**Search over share of Te replaced by S for a target mean nearest-neighbour distance of ZrTeSe (single layer)**

At which share of Te replaced by S does the mean nearest-neighbour distance of ZrTeSe (single layer) reach 2.597 Å, within 0.005 Å? PBEsol calculations in Quantum ESPRESSO answer this. Runs can be done only at 0, 25, 50, 75 and 100 %.

We start at 0 % and obtain 2.738 Å. Since the first run, at an extreme setting, came out too high, the search can only move in one direction. 50 % is next and yields 2.638 Å. A straight line through the last two runs reaches the target near 70 %. The nearest available setting is 75 %, which gives 2.611 Å. The step was in the right direction but fell short. Continuing to 100 % gives 2.588 Å. No setting reaches the target 2.597 Å within the tolerance. The target lies between the results for the neighbouring settings 75 % and 100 %, and the closer one is 100 % with 2.588 Å. Linear interpolation puts the target at about 90 %.

For reference, the following table collects the runs described above in the order in which they were made.

| share replaced (%) | mean nearest-neighbour distance (Å) |
|---|---|
| 0 | 2.738 |
| 50 | 2.638 |
| 75 | 2.611 |
| 100 | 2.588 |